Calculations with GFN1-xTB in tblite 0.8.0 were used to find the biaxial strain in the (0001) plane that brings the minimum direct gap of WS2 (P6_3/mmc) to 1.78 eV within 0.03 eV. Calculations are available only at -2.4, -1.2, 0, +1.2 and +2.4 %.

At −1.2 %, the first calculation yields 2.33 eV. Since the result exceeds the target and one run does not indicate the direction, a second calculation was made at +1.2 %. It yields 1.95 eV. A linear estimate based on the last two runs gives about +2.3 %. Of the available settings, +2.4 % is closest. It yields 1.77 eV. This value lies within the tolerance of the target, and the search stops here.